I looked for one of 14 crystals of three elements with a mean nearest-neighbour distance of 2.491 Å within 0.030 Å, calculating the candidates one by one with MACE-MPA-0+D3(BJ) in MACE 0.3.16. We already have the mean atomic mass for all of them, as listed here.

| candidate | structure | mean atomic mass (u) |
|---|---|---|
| InGeTe3 | R-3 | 114.05 |
| ScAlO3 | R-3c | 23.99 |
| Y2ZrO5 | C2/c | 43.63 |
| Al2TeSe | P-6m2 | 65.13 |
| HfTiO4 | P4/nbm | 48.39 |
| Al2SbAs | R3m | 62.66 |
| LiGaSi | half-Heusler | 34.92 |
| YScN2 | C2 | 40.47 |
| Ca3SiO | Pm-3m | 32.86 |
| Sn3Se4S2 | P3m1 | 81.79 |
| MgGe3O7 | C2 | 32.20 |
| YCuS2 | R-3m | 54.14 |
| ScAl3O6 | Cm | 22.19 |
| Ag2CO3 | P6_3/mmc | 45.96 |

For crystals of three elements, previous results suggest that where the mean atomic mass is higher, the mean nearest-neighbour distance is mostly larger too. I let that guide the search. Ag2CO3 was calculated first and gave a mean nearest-neighbour distance of 1.710 Å. Being below the target, this pointed towards a higher mean atomic mass, so I took Sn3Se4S2 next, with a mean atomic mass of 81.79 u, and got 2.659 Å. A linear estimate based on the last two runs points to a mean atomic mass of about 75.45 u, so I took Al2TeSe, whose mean atomic mass of 65.13 u is the nearest remaining. It gave 2.532 Å. Drawing a straight line through the two latest results gives about 59.75 u for the mean atomic mass. Al2SbAs, at 62.66 u, is the nearest of the remaining crystals, and its result was 2.499 Å. This crystal fits the target, so no further candidates needed checking.